From 9 crystals that contain oxygen, a crystal is to be identified whose Young's modulus is 105 GPa, within 6 GPa. The Young's modulus is obtained one candidate at a time from PET-MAD-S 1.6 calculations in UPET 0.3.1. Earlier calculations give the following values of volume per atom for the candidates.

```json
[
  {"candidate": "AgBO2", "structure": "I-42d", "volume per atom (Å³)": 9.225},
  {"candidate": "Al2WSnO8", "structure": "Cm", "volume per atom (Å³)": 11.817},
  {"candidate": "MgO", "structure": "Pm-3n", "volume per atom (Å³)": 14.460},
  {"candidate": "Li3BiO4", "structure": "Pmn2_1", "volume per atom (Å³)": 11.905},
  {"candidate": "VInPb2O6", "structure": "Amm2", "volume per atom (Å³)": 14.302},
  {"candidate": "AlAgW2O8", "structure": "C2/c", "volume per atom (Å³)": 11.203},
  {"candidate": "Ca4SO3", "structure": "Pm-3m", "volume per atom (Å³)": 16.510},
  {"candidate": "Co2PdPtO4", "structure": "P2/m", "volume per atom (Å³)": 10.235},
  {"candidate": "Na2TaVO6", "structure": "R3", "volume per atom (Å³)": 11.145}
]
```

Among crystals that contain oxygen, the Young's modulus has in earlier results mostly fallen as the volume per atom rises, and the search is guided accordingly.

Starting with Li3BiO4, the calculated Young's modulus is 81 GPa.

As the value falls short of the target, the next candidate should have a smaller volume per atom. This is Na2TaVO6, at 11.145 Å³, which gives 107 GPa.

As this agrees with the target value of 105 GPa within the tolerance, this crystal is the one sought.